### Tuning the density of BaSrTi2O6 (Fm-3m) by strain along [001] under uniaxial stress

For BaSrTi2O6 (Fm-3m), the density should reach 5.406 g/cm³, give or take 0.004 g/cm³. The setting varied is the strain along [001] under uniaxial stress, and each run uses PET-OMat-S in UPET 0.3.1. Runs are available only at the following settings: -1.6, -0.8, 0, +0.8 and +1.6 %.

At 0 %, the starting point, the result is 5.447 g/cm³. So far the result is too high. It is known that stretching a crystal usually lowers its density, which points the search toward +0.8 %. That run gives 5.426 g/cm³. The last two runs, joined by a straight line, give an estimate of about +1.56 %. The next run therefore goes to +1.6 %, the nearest available setting, giving 5.404 g/cm³. That falls within the tolerance, which completes the search in three runs.